The aim is a volume per atom of 14.39 Å³ for Hf3N2 (R-3m), within 0.06 Å³, by changing the share of Hf replaced by Zr. Each setting was calculated with PET-MAD-S 1.6, using UPET. Since the calculations can only be done at 0, 16.7, 66.7, 83.3 and 100 %, the question really comes down to which of these settings gets closest.

The first run, at 83.3 %, gives 14.67 Å³. This is above the target. With only one point it is not clear in which direction to move, so I tried 16.7 % next, which gives 13.96 Å³. If the value changed linearly, the target would be reached near 57 %. So the next run is at 66.7 %, the nearest setting available, giving 14.43 Å³. The run at 66.7 % gives 14.43 Å³, which is within the tolerance. That makes three runs altogether.